Searching over the biaxial strain in the (010) plane for a target density in Hf2Ti2CN3 (Pmm2)

We look for the biaxial strain in the (010) plane that brings the density of Hf2Ti2CN3 (Pmm2) to 9.9 g/cm³, with a tolerance of 0.1 g/cm³, using PBE calculations in VASP. The runs are restricted to -1.5, 0, +1.5 and +3 %, and no other settings can be used.

A first run at 0 % yields 9.6 g/cm³. The current value is too low, and stretching a crystal usually lowers its density. This points towards -1.5 %, where the result is 9.9 g/cm³. This is within the tolerance, so the search stops here.